The task is to find the biaxial strain in the (0001) plane at which ZnS (P6_3mc) has a band gap of 2.120 eV, within 0.004 eV. Calculations with PBEsol, run in VASP, provide the answer. The available runs cover -0.75, 0, +0.75 and +1.5 % and nothing in between.

A first run at -0.75 % returns 2.132 eV. An extreme setting was tried first, and the result was too high. The settings on the far side of it do not exist, so the search turns to +0.75 %. This run gives 2.084 eV. The results at -0.75 % and +0.75 % bracket the target. A run at 0 %, between them, yields 2.122 eV. With the target reached within the tolerance, no further runs are needed. In total the search took three runs.